# Selecting among crystals of three elements by mean nearest-neighbour distance

Using PET-OMat-S in UPET 0.3.1, we calculate the mean nearest-neighbour distance of 15 crystals of three elements one by one until a value of 2.435 Å, within 0.050 Å, is found. The mean atomic mass of each candidate is already known and is listed below.

```
candidate	mean atomic mass (u)
Fe11NiPt4 (Pmmm)	90.83
ZrSi5C6 (P3m1)	25.31
Si6GeSn (Cm)	44.98
V6As5P (P-62m)	59.27
ZnSiN2 (Pna2_1)	30.37
Al5Cu4Ag (C2/m)	49.70
Al3CuAg (P2/m)	50.47
Zr2InTe3 (P-3m1)	113.34
TiNbN2 (P4/mmm)	42.20
Nb5Se2S2 (C2/m)	76.29
V2Cu2O7 (C2/m)	31.00
Ir3WO8 (P2/m)	74.04
Zn3P2O8 (C2/c)	29.70
Pb4Te3S (Pm-3m)	155.46
CsRbBr8 (Pc)	85.76
```

Earlier results for crystals of three elements show that those with a higher mean atomic mass mostly have a larger mean nearest-neighbour distance. This guides the choice of candidates.

Fe11NiPt4 is calculated first and gives a mean nearest-neighbour distance of 2.613 Å.

Since the result exceeds the target, the next candidate has a lower mean atomic mass. This is Nb5Se2S2 (76.29 u), which gives 2.573 Å.

From the last two results, a linear estimate suggests a mean atomic mass of about 26.13 u. Among the remaining crystals, ZrSi5C6 (25.31 u) is closest, and its value is 1.920 Å.

A straight line through the two most recent results meets the target at a mean atomic mass near 65.52 u. The nearest remaining candidate, V6As5P with 59.27 u, gives 2.444 Å.

With a result matching 2.435 Å, this crystal is the one sought, identified after four runs.